Searching among crystals that contain tungsten for a wanted minimum direct gap

Our question: among 10 crystals that contain tungsten, which one has a minimum direct gap of 1.25 eV, to within 0.02 eV? Each candidate is calculated separately with GLLB-SC in GPAW 26.7.0. Before these calculations, the crystal structures had been relaxed with a different method, r2SCAN+D3(BJ).

We already have the mean atomic mass for all the candidates, as listed here.

```json
[
  {"candidate": "W3MoTe2S6", "structure": "Pm", "mean atomic mass (u)": 91.3},
  {"candidate": "WMoSe4", "structure": "Pmmn", "mean atomic mass (u)": 99.3},
  {"candidate": "WS3", "structure": "P4/ncc", "mean atomic mass (u)": 70.0},
  {"candidate": "W2TeSe2S", "structure": "Cm", "mean atomic mass (u)": 114.2},
  {"candidate": "WMoSe4", "structure": "P-6m2", "mean atomic mass (u)": 99.3},
  {"candidate": "WTeSe", "structure": "Pm", "mean atomic mass (u)": 130.1},
  {"candidate": "W2SeS3", "structure": "Pmn2_1", "mean atomic mass (u)": 90.5},
  {"candidate": "WMo3Se2S6", "structure": "Pm", "mean atomic mass (u)": 68.5},
  {"candidate": "W2Te2SeS", "structure": "P3m1", "mean atomic mass (u)": 122.3},
  {"candidate": "W2Se3S", "structure": "C2/m", "mean atomic mass (u)": 106.1}
]
```

A useful pattern from earlier results: among crystals that contain tungsten, a higher mean atomic mass mostly comes with a smaller minimum direct gap. We will use this as a guide.

Starting with W3MoTe2S6, we get a minimum direct gap of 1.67 eV.

Too high. The next candidate should have a higher mean atomic mass, so we take W2Te2SeS, at 122.3 u, and get 1.26 eV.

We are now close enough to the target of 1.25 eV, and this crystal is the one we wanted.